For GaInAsN (R3m), the pressure is varied until the mean nearest-neighbour distance comes within 0.0030 Å of 2.1512 Å, with each setting calculated in MACE at the MACE-MPA-0 level. The available settings are limited to 0, 2, 4 and 8 GPa, and no runs are possible at other values.

A first calculation at 8 GPa yields 2.0974 Å. The next setting is 2 GPa, since the value so far is too low and pressure usually brings the atoms closer together. The run with 2 GPa returns 2.1355 Å. From a linear estimate based on the last two results, the target is expected near −0.5 GPa. The closest setting that can be used is 0 GPa, where 2.1517 Å is obtained. This result is accepted as within the tolerance, and the search is concluded.